**Search over pressure for a target lattice parameter a in AlAgTe2 (I-42d)**

For AlAgTe2 (I-42d), the pressure is adjusted until the lattice parameter a comes to 6.110 Å, within 0.006 Å. The lattice parameter a is calculated with LDA in SIESTA. Runs are available only at 0, 1.5, 3 and 4.5 GPa.

The first run, at 0 GPa, gives 6.223 Å. So far the result is too high. Because pressure usually shortens the lattice parameters, the search moved to 3 GPa. That run gave 6.139 Å. From a straight line through the last two runs, the target lies at about 4.0 GPa. At 4.5 GPa, the nearest setting, the result is 6.106 Å. This is within the tolerance of the target, so the search stops.